We determine at what biaxial strain in the (111) plane the volume per atom of Cd4Te3Se (P-43m) comes to 32.1 Å³ within a tolerance of 0.1 Å³. The calculations are carried out with Stillinger-Weber in LAMMPS 22 Jul 2025. Only the settings -3, -1.5, 0, +1.5 and +3 % are admissible in the runs, which means that the search proceeds over these values alone.

At +3 %, the starting point of the search, the result is 33.6 Å³. As the current result is too high and stretching a crystal usually gives it more volume, the search continues on the side this indicates, with 0 %. That run gives 32.3 Å³. The last step went in the right direction but not far enough, so we continue further to -1.5 %, which gives 31.7 Å³. Between the neighbouring settings -1.5 % and 0 % the result passes the target of 32.1 Å³, but neither lies within the tolerance, so no setting is found. The nearest is 0 %, which gives 32.3 Å³. A linear interpolation between the two results reaches the target at roughly -0.5 %.